In this exercise, the band gap of 14 crystals of four elements is calculated one at a time with WC in ABINIT until one comes within 0.10 eV of 3.54 eV. Structures were not relaxed with the method used here but earlier, with r2SCAN.

Known in advance is the mean atomic mass of each candidate, as listed here:

```json
[
  {"candidate": "Be2InCuS4", "structure": "I-42m", "mean atomic mass (u)": 41},
  {"candidate": "Al3GaSb2As2", "structure": "Pm", "mean atomic mass (u)": 68},
  {"candidate": "Cu2HgSiTe4", "structure": "I-42m", "mean atomic mass (u)": 108},
  {"candidate": "Pb5TeSe2S2", "structure": "I-4m2", "mean atomic mass (u)": 139},
  {"candidate": "K2InBO4", "structure": "F-43m", "mean atomic mass (u)": 33},
  {"candidate": "K2GaBO4", "structure": "F-43m", "mean atomic mass (u)": 28},
  {"candidate": "HfPtSn2Se8", "structure": "C2/m", "mean atomic mass (u)": 104},
  {"candidate": "Ti2TaAl12Mo", "structure": "P4/mmm", "mean atomic mass (u)": 44},
  {"candidate": "VIn2PO8", "structure": "Amm2", "mean atomic mass (u)": 37},
  {"candidate": "Si3Ge2SnC2", "structure": "Cm", "mean atomic mass (u)": 47},
  {"candidate": "TiMoCN", "structure": "P3m1", "mean atomic mass (u)": 42},
  {"candidate": "Al2InP2N", "structure": "Imm2", "mean atomic mass (u)": 41},
  {"candidate": "Sr3HfSnO7", "structure": "I4mm", "mean atomic mass (u)": 56},
  {"candidate": "HfTaNbC3", "structure": "P3m1", "mean atomic mass (u)": 81}
]
```

In earlier results for crystals of four elements, crystals with a higher mean atomic mass mostly show a smaller band gap. That is the rule used here to select candidates.

First, HfTaNbC3 is calculated, giving 0.00 eV.

The result is too low, so the search moves to a lower mean atomic mass. For K2GaBO4, with 28 u, the value is 3.47 eV.

Here the search ends, since this is the crystal we wanted.